Which of 11 crystals of space group C222 has a band gap of 0.56 eV within 0.06 eV is determined by LDA calculations in GPAW 26.7.0, one candidate at a time. All structures had been relaxed with r2SCAN before these calculations.

The candidates, with their known mean atomic mass:

```
candidate     mean atomic mass (u)
Al3SbAs2                      58.8
Ti2WGe6                       79.5
In4Cu2AsPSe4                  84.0
In6AsP5                       76.6
Ga6AsP5                       54.0
Al6AsP5                       32.6
CdHgAs2P2                     87.5
InAlSb2                       96.3
Si2SnO6                       30.1
AlGa5As6                      68.8
TaW2Ge6                      109.4
```

The choice is guided by earlier results for crystals of space group C222: where the mean atomic mass is higher, the band gap is mostly smaller.

The search begins with Al6AsP5, at 1.34 eV. The value is above the target. A candidate with a higher mean atomic mass, Al3SbAs2 at 58.8 u, gives 0.80 eV. By a straight line through the two latest results, the target lies near a mean atomic mass of 70.4 u. AlGa5As6, at 68.8 u, is nearest and gives 0.53 eV. The result is within tolerance, and the search ends with this crystal after three runs.